### On the pressure required for a prescribed mean nearest-neighbour distance of Si5Ge3Sn2 (R3m)

The aim is to identify the pressure for which Si5Ge3Sn2 (R3m) exhibits a mean nearest-neighbour distance of 2.418 Å within 0.001 Å. The calculations employ PET-OMAD-S as implemented in UPET 0.3.1. The available runs are restricted to settings of 0, 0.5, 1 and 2 GPa.

A first calculation is made at 0 GPa, giving 2.441 Å. The current value is too high. As pressure usually brings the atoms closer together, the appropriate next setting is 0.5 GPa, for which the calculation returned 2.435 Å.

A linear estimate from the last two runs gives about 1.92 GPa. The nearest setting that can be used is 2 GPa, yielding 2.418 Å. The value thus meets the target of 2.418 Å within the stated tolerance, and the search ends here after three runs.